To find which of 9 crystals of space group R-3 has a minimum optical phonon frequency of 75.63 cm⁻¹ within 3.00 cm⁻¹, we run PBEsol calculations in VASP, one candidate at a time.

Earlier calculations give the mean nearest-neighbour distance of each candidate, as listed below.

```json
[
  {"candidate": "Ga2O3", "mean nearest-neighbour distance (Å)": 1.918},
  {"candidate": "CaTiO3", "mean nearest-neighbour distance (Å)": 1.960},
  {"candidate": "Li3AlH6", "mean nearest-neighbour distance (Å)": 1.784},
  {"candidate": "Li2MgC2O6", "mean nearest-neighbour distance (Å)": 1.488},
  {"candidate": "CdPtF6", "mean nearest-neighbour distance (Å)": 1.984},
  {"candidate": "CaMgC2O6", "mean nearest-neighbour distance (Å)": 1.480},
  {"candidate": "BaTiO3", "mean nearest-neighbour distance (Å)": 2.046},
  {"candidate": "La2ZrPbO6", "mean nearest-neighbour distance (Å)": 2.191},
  {"candidate": "SrTiO3", "mean nearest-neighbour distance (Å)": 2.000}
]
```

Looking at earlier results for crystals of space group R-3, a larger mean nearest-neighbour distance usually comes with a lower minimum optical phonon frequency. The search makes use of this.

1. The search opens with Li3AlH6, and its minimum optical phonon frequency is 188.39 cm⁻¹.
2. Too high, so a larger mean nearest-neighbour distance is called for. The next choice is La2ZrPbO6, at 2.191 Å, and it yields 76.50 cm⁻¹.

This crystal fits the target of 75.63 cm⁻¹, which ends the search.